# Finding a crystal with a chosen band gap among crystals with the rutile structure

Among 8 crystals with the rutile structure, I looked for one with a band gap of 3.39 eV, within 0.20 eV. I calculated the band gap with LDA in FLEUR MaX-R8.1, one candidate at a time. Before these calculations, the crystal structures were relaxed with PBE.

The mean atomic mass of each candidate was already known. I list it below.

\begin{tabular}{lr}
\hline
candidate & mean atomic mass (u) \\
\hline
ZrO2 & 41 \\
MgF2 & 21 \\
CdF2 & 50 \\
TiO2 & 27 \\
HfO2 & 70 \\
WO2 & 72 \\
SiO2 & 20 \\
IrO2 & 75 \\
\hline
\end{tabular}

The choice of candidates follows earlier results for crystals with the rutile structure: there, those whose mean atomic mass is higher mostly have a band gap that is smaller.

1. I started with MgF2, whose band gap came out as 6.46 eV.
2. Since the result was too high, the next candidate needed a higher mean atomic mass. I chose CdF2, with 50 u, and got 2.59 eV.
3. A linear estimate from the last two results points to a mean atomic mass of about 44 u. Among those left, ZrO2 with 41 u comes closest, and its result was 3.47 eV.

Since this result is within the tolerance, I stopped here. This is the crystal the search was for.